Crystals that contain aluminium screened for net spin moment per atom

The search looks among 8 crystals that contain aluminium for one with a net spin moment per atom of 0.117 μB ± 0.008 μB. Candidates are calculated one by one with TPSS in VASP. Before the property calculations, each structure was relaxed with PBE. The candidates and their densities of states near the Fermi level, as obtained in earlier calculations, are as follows.

```
candidate  structure  DOS within 0.2 eV of the Fermi level (states/eV per atom)
AlCdCoRu        P4mm                                                      0.965
Al3Co2Ni       P-3m1                                                      0.340
Sc2AlFeO6      Fm-3m                                                      0.343
RbAlCuN2       P-4m2                                                      0.334
AlCoRuSn        P4mm                                                      0.298
TiAlP2         P-4m2                                                      0.710
TiAlSb2        P-4m2                                                      0.813
La2AlFeO6      Fm-3m                                                      0.717
```

The search draws on a trend seen earlier for crystals that contain aluminium: a higher density of states near the Fermi level mostly comes with a larger net spin moment per atom.

Candidate 1, TiAlSb2, yields 0.249 μB.

Too high. Next is Al3Co2Ni, whose density of states near the Fermi level is lower at 0.340 states/eV per atom. Result: 0.217 μB.

Above target, so the search moves to AlCoRuSn, with a lower density of states near the Fermi level (0.298 states/eV per atom), and obtains 0.113 μB.

The search therefore ends: this is the crystal sought.